Which of the 10 crystals of three elements has a band gap of 4.938 eV, within 0.100 eV? To answer this, candidates were calculated one after another with HSE06@PBE in GPAW. The geometries were taken from earlier relaxations performed with PBEsol.

The mean atomic mass, which is already known for every candidate, is listed below.

```
candidate         mean atomic mass (u)
Al3InAs4 (I-42m)                  61.9
Ca6SnO8 (Fm-3m)                   32.5
Pb3Te2Se (P-6m2)                 159.3
KHgO (C2/m)                       85.2
Zn2SeS (F-43m)                    60.4
Mg3HgO4 (Cm)                      42.2
Ga3In5N8 (Cmm2)                   56.0
SnPb4Te5 (C2/m)                  158.6
LaAs3O8 (Cm)                      41.0
Pb2Bi2Te5 (Cm)                   163.4
```

In previous work on crystals of three elements, crystals with a higher mean atomic mass were found for the most part to have a smaller band gap. This observation informed the order in which candidates were examined.

We began with Ga3In5N8, for which the band gap was calculated to be 1.075 eV. The result lies below the target. The next candidate, Ca6SnO8, has a lower mean atomic mass (32.5 u) and gave 4.963 eV. This crystal thus satisfies the target of 4.938 eV and concludes the search.